### Strain along [010] under uniaxial stress and the minimum direct gap of BaTi2PbO6 (Amm2)

Sought here is the strain along [010] under uniaxial stress at which BaTi2PbO6 (Amm2) attains a minimum direct gap of 2.844 eV, within 0.010 eV, as calculated with r2SCAN in VASP 6.6.1. At present, runs can be set up at 0, +0.8, +1.6 and +2.4 % only.

With the first setting, +0.8 %, the value is 2.902 eV.

Since the value is too high and the direction is not yet known, a second run follows at +1.6 %, giving 2.967 eV.

Drawing a straight line through the last two results puts the target near +0.09 %, so the next run is at 0 %. It gives 2.844 eV.

This meets the target: at 0 %, the value is 2.844 eV, after three runs in total.